At which strain along [100] under uniaxial stress does W3MoTe4Se4 (Cm) have a band gap of 0.903 eV? Tolerance 0.005 eV. Runs use rev-vdW-DF2 in VASP 6.6.1. We can compute at -1, 0, +1 and +2 % and at no other settings.

At +1 % the value is 0.887 eV. Too low. One run does not show which way to go. Second run at 0 %: 0.847 eV. Wrong direction. Next: +2 %, on the other side. It gives 0.902 eV. That is within the tolerance. We stop here.